This page records a search among 11 crystals that contain hafnium for an effective electron mass of 1.04 mₑ, with a tolerance of 0.03 mₑ. Each candidate is calculated in turn with r2SCAN in GPAW 26.7.0.

We already have the minimum direct gaps of all the candidates from earlier work:

| candidate | structure | minimum direct gap (eV) |
|---|---|---|
| HfSiO4 | I4_1md | 3.980 |
| Hf2SiGeO8 | Imm2 | 3.128 |
| HfPtGe | half-Heusler | 1.616 |
| HfSi7C8 | Pm | 2.219 |
| Hf3SnO8 | Pm-3m | 1.151 |
| SrCaHfPbO6 | F-43m | 3.344 |
| Ba4Hf5PbO15 | P4/mmm | 4.075 |
| ZrHfGe2O8 | I-4 | 4.823 |
| HfSiO4 | F-43m | 5.366 |
| KScHf2O6 | Pmm2 | 4.387 |
| BaSrHfSnO6 | P4/mmm | 2.924 |

Earlier results for crystals that contain hafnium show that those with a larger minimum direct gap mostly have a larger effective electron mass, which guides the choice.

For Ba4Hf5PbO15, the first candidate, the calculated effective electron mass is 0.98 mₑ.

Too low, then, so we look for a larger minimum direct gap and pick KScHf2O6 (4.387 eV). The result is 1.03 mₑ.

This is the crystal in question, found after two runs.